## The electron affinity of films that contain germanium: a screening study

To identify which of 8 films that contain germanium has an electron affinity of 3.6 eV, within 0.1 eV, candidates are calculated singly with HISS in the unnamed code. The geometries used here had been relaxed with HSE06.

Earlier calculations give the following values of band gap for the candidates.

```
candidate	crystal structure	film	band gap (eV)
Ag2GeTeS2(100)	Imm2	4.1 Å	2.7
GeN2(001)	Pa-3	4.7 Å	2.9
GeO2(10-11)	P3_121	13.8 Å	3.0
Ga2GeTe(110)	I-42d	16.8 Å	1.3
Ca2Ge3O8(110)	C2/m	15.4 Å	5.8
SrGeF6(110)	Fm-3m	11.9 Å	8.2
K2Ge2Pb2O7(10-10)	P-3	15.0 Å	4.2
In2GeTe(110)	I-42d	9.0 Å	1.5
```

Among films that contain germanium, those with a larger band gap have mostly had a smaller electron affinity in earlier results, and the search uses this as a guide.

For K2Ge2Pb2O7(10-10), the first candidate, the electron affinity comes out as 1.8 eV.

This is below the target, so the next candidate has a smaller band gap: Ga2GeTe(110), with a band gap of 1.3 eV. It gives 3.8 eV.

A straight line through the last two results puts the target at a band gap of about 1.6 eV. Of the remaining candidates, In2GeTe(110) comes nearest (1.5 eV) and gives 3.6 eV.

This lies inside the tolerance, which identifies this crystal as the one sought.